**Searching crystals of space group I4/mmm for a target volume per atom**

Which of these 11 crystals of space group I4/mmm comes to a volume per atom of 11.2 Å³, within 1.0 Å³? Each is calculated in turn with PBEsol+D3(BJ) using VASP 6.6.1.

Each candidate's mean atomic mass is already available, as listed here.

```
candidate,mean atomic mass (u)
Rb,85.47
TlCu2S2,79.12
I,126.90
CoO,37.47
HfH3,45.38
Sb,121.76
Ga,69.72
Ga3Sb,82.73
Cu,63.55
Sn,118.71
In,114.82
```

Within crystals of space group I4/mmm, earlier results link a higher mean atomic mass to a larger volume per atom in most cases. This points the search to the next candidate.

The calculation for TlCu2S2, the first candidate, gives 17.3 Å³.

The result is above the target. We turn to Ga, whose mean atomic mass is lower at 69.72 u, and obtain 16.8 Å³.

This is too high, so a crystal with a lower mean atomic mass is next: Cu, with 63.55 u. It gives 10.9 Å³.

That settles the search: this crystal is the one wanted.